The transverse speed of sound is to be 0.7 km/s, within 0.1 km/s, for one of 14 crystals that contain copper. Candidates are calculated singly with SevenNet-0, using SevenNet 0.13.0.

Earlier calculations give the volume per atom of each candidate, listed below.

\begin{tabular}{lrr}
\hline
candidate & structure & volume per atom (Å³) \\
\hline
Al2CuAg & Cm & 15.18 \\
Mg3CdCu4O8 & Amm2 & 11.67 \\
NaNiCuS2 & P3m1 & 16.77 \\
MnNi5CuPt & Pmmm & 11.82 \\
Mg2Cu3O5 & Imm2 & 11.04 \\
CuAg6Pd5Sn4 & Fmm2 & 17.57 \\
NiCu2Ag & P2 & 13.16 \\
Al5Ni4Cu & C2/m & 13.25 \\
Ga2CuPSe2 & I-4m2 & 21.93 \\
Cu3Ag3Au2Sn4 & P2/m & 19.27 \\
BeCu3Te4 & P-43m & 24.72 \\
Al5CuIr & P-6m2 & 15.14 \\
AlCuAg & half-Heusler & 17.46 \\
Sc2Al3InCu3O12 & Cm & 11.21 \\
\hline
\end{tabular}

Among crystals that contain copper, a larger volume per atom has mostly gone with a lower transverse speed of sound in earlier results, and we use this to choose.

We begin with NiCu2Ag, which gives 1.9 km/s. The value is too high. Moving to a larger volume per atom, Cu3Ag3Au2Sn4 (19.27 Å³) gives 0.9 km/s. From the last two results, a straight line places the target at about 20.49 Å³ in volume per atom. We take Ga2CuPSe2 (21.93 Å³) and obtain 2.2 km/s. For Ga2CuPSe2 the value moved the wrong way, so the volume per atom is clearly not the only factor. The search carries on. Since the value exceeds the target, we choose a larger volume per atom: BeCu3Te4 (24.72 Å³), which gives 0.7 km/s. That matches the target within the tolerance, and the search is complete after four runs.